Our task is to find a crystal. It should have a density of 2.9 g/cm³, within 0.2 g/cm³. The candidates are 15 crystals of space group Pmn2_1 that contain sulfur, and we calculate them one by one with MACE-MPA-0+D3(BJ) in MACE.

Before starting, look at the mean atomic mass. The table gives it for all candidates.

```
candidate  mean atomic mass (u)
LiGaS2                     35.2
CdHgS2                     94.3
CdSe4S                     76.7
W2Se3S                    106.1
Sb2SeSI2                  101.4
CdAg2GeS4                  66.1
Li2CdGeS4                  40.9
GaInTeS                    86.1
WMoTe2SeS                 107.7
VReTeS3                    76.8
WMoTeS3                    83.9
Sb4Se5S                    91.4
AlGaS3                     38.6
In2SeS                     85.2
CdCu2GeS4                  55.0
```

Here is a useful pattern from earlier results. Among crystals of space group Pmn2_1 that contain sulfur, the density is mostly higher when the mean atomic mass is higher. This guides the search.

The first candidate is GaInTeS. Its density comes out as 5.7 g/cm³. This result is too high. So we pick a crystal with a lower mean atomic mass. We choose Li2CdGeS4, whose mean atomic mass is 40.9 u. It gives 3.3 g/cm³. The result is above what we want. We turn to LiGaS2, which has a lower mean atomic mass of 35.2 u. Its calculation gives 3.0 g/cm³. This crystal fits. The search is over.